NbSiAs (P4/nmm): determination of the thickness of a film with (100) faces required for a specified density of states near the Fermi level

The task is to find the thickness of a film with (100) faces at which the density of states near the Fermi level of NbSiAs (P4/nmm) reaches 0.410 states/eV per atom, to within 0.020 states/eV per atom. Calculations with r2SCAN in the unnamed plane-wave code are used to answer it. Calculations can only be run at the following settings: 5.2, 7, 8.7 and 10.4 Å.

A first calculation at 5.2 Å yields 0.682 states/eV per atom.

Because the first setting was at the edge of the range and its value was too high, the remaining settings all lie in one direction. 7 Å follows and returns 0.499 states/eV per atom.

The last step went the right way but not far enough, so the next run was at 8.7 Å. It gives 0.424 states/eV per atom.

That lies within tolerance, and no further runs are needed.